Setting the net spin moment per atom of Co (fcc) by varying the thickness of a film with (001) faces

The aim of this part is to find the thickness of a film with (001) faces at which the net spin moment per atom of Co (fcc) reaches 1.777 μB, to within 0.005 μB, using WC calculations in FLEUR. The geometries were not relaxed as part of these calculations, but had been relaxed beforehand with PBEsol. Only the settings 5.2, 6.9, 8.7 and 10.4 Å were available for the runs.

Starting at 6.9 Å, the calculation returns 1.703 μB. The result is below the target, but with only one run it is not clear in which direction to change the setting, so I ran a second calculation at 5.2 Å, giving 1.775 μB. This is close enough to the target of 1.777 μB, so the search ended after two runs.